**A wanted density among crystals of space group I4/mmm**

Which of 15 crystals of space group I4/mmm has a density of 10.1 g/cm³, within 0.5 g/cm³? Candidates are calculated one by one with PBE in VASP 6.6.1. Candidates with their known mean atomic mass:

<table>
<tr><th>candidate</th><th>mean atomic mass (u)</th></tr>
<tr><td>Li3AuCl4</td><td>44.95</td></tr>
<tr><td>CaCdAg4I2N2</td><td>86.58</td></tr>
<tr><td>La2Sb</td><td>133.19</td></tr>
<tr><td>ZrSi3</td><td>43.87</td></tr>
<tr><td>Cu2Rh</td><td>76.67</td></tr>
<tr><td>EuFe2As2</td><td>82.70</td></tr>
<tr><td>Li2PtH4</td><td>30.43</td></tr>
<tr><td>GdHf2Ge2</td><td>131.90</td></tr>
<tr><td>FePt2</td><td>148.67</td></tr>
<tr><td>Al2Co2Pt</td><td>73.38</td></tr>
<tr><td>Ta3NbAl4</td><td>92.96</td></tr>
<tr><td>SnPb3Te2Se2</td><td>144.18</td></tr>
<tr><td>Ni3Os</td><td>91.58</td></tr>
<tr><td>TiHg2O4</td><td>73.29</td></tr>
<tr><td>Cd2Pt10AsP</td><td>162.97</td></tr>
</table>

In earlier results on crystals of space group I4/mmm, mean atomic masses and densities mostly rise together: a higher mean atomic mass, a higher density. That guides the choice.

A first run on Ta3NbAl4 returns a density of 9.2 g/cm³. To bring the value up, the next candidate has a higher mean atomic mass: GdHf2Ge2 (131.90 u). It returns 10.0 g/cm³. This is the crystal that was looked for.